Among 9 crystals of space group P-42m, one with a volume per atom of 26.364 Å³, within 0.600 Å³, is sought. Each candidate gets a separate PET-OMat-S calculation in UPET 0.3.1.

The mean atomic mass is already known for every candidate:

```
candidate     mean atomic mass (u)
Co8PN                        51.64
Al4As2PN                     37.84
MgZn5P4                      47.51
Zn2CdHgSe4                   94.96
TaNbSi2C4                    47.26
Mg5CdAs4                     53.36
B4As2PN                      29.76
Zn4Te2SeS                    78.47
NaLi2ZrCuSe4                 56.39
```

Among crystals of space group P-42m, earlier results link a higher mean atomic mass to a larger volume per atom in most cases. The search uses this.

The search starts with B4As2PN, which gives 11.235 Å³. The value falls short of the target, which points to a higher mean atomic mass. Zn4Te2SeS, with 78.47 u, gives 25.598 Å³. Too low, so the search moves to a higher mean atomic mass and takes Zn2CdHgSe4 (94.96 u), which yields 26.820 Å³. This is the crystal the search was looking for.